Task: find the strain along [001] under uniaxial stress at which MnCoPd2 (Pmmm) has a volume per atom of 13.37 Å³ (tolerance 0.01 Å³). Method: AM05, in VASP 6.6.1. Runs can be made only at -0.5, 0, +0.5 and +1 %.

First run, at 0 %: 13.31 Å³.

The value so far is too low. Since stretching a crystal usually gives it more volume, the next setting is +1 %, on the side this indicates. It gives 13.37 Å³. That meets the target of 13.37 Å³ within the tolerance, so no further run is needed.